This section searches 11 crystals that contain nitrogen for a basal-plane product of resistivity and mean free path of 11.347 ×10⁻¹⁶ Ω m² within 0.600 ×10⁻¹⁶ Ω m², calculating one candidate after another with r2SCAN in the unnamed plane-wave code. The table lists the volume per atom of each candidate as obtained in earlier calculations.

\begin{tabular}{lrr}
\hline
candidate & structure & volume per atom (Å³) \\
\hline
Ti2CN & P-6m2 & 11.531 \\
NbW2CN2 & P3m1 & 10.524 \\
Zr3CN2 & I4/mmm & 12.401 \\
TaNbVN3 & P-6 & 10.653 \\
Ti2VC2N & I4mm & 9.503 \\
HfTaCN & R3m & 11.431 \\
HfWN & P3m1 & 13.580 \\
Ta3VN2 & P3m1 & 12.675 \\
TaVN & P3m1 & 11.974 \\
ZrTi2N3 & I4/mmm & 10.493 \\
HfTi2CN2 & I4/mmm & 10.560 \\
\hline
\end{tabular}

Rule from earlier results, limited to crystals that contain nitrogen: a larger volume per atom mostly goes with a larger basal-plane product of resistivity and mean free path. This rule guides the choice.

The first candidate is HfTaCN, with a basal-plane product of resistivity and mean free path of 7.696 ×10⁻¹⁶ Ω m².

The value is below the target, which calls for a larger volume per atom. TaVN, at 11.974 Å³, gives 10.083 ×10⁻¹⁶ Ω m².

A straight line through the last two results puts the target at a volume per atom of about 12.262 Å³. Of the crystals left, Zr3CN2 comes nearest, with 12.401 Å³, and gives 8.790 ×10⁻¹⁶ Ω m².

Contrary to the guide, Zr3CN2 moves the result away from the target. The volume per atom is therefore not the only factor, and the search goes on. Since the value lies below the target, Ta3VN2 is chosen for its larger volume per atom of 12.675 Å³. It yields 11.491 ×10⁻¹⁶ Ω m².

This is the crystal sought. The search is complete after four runs.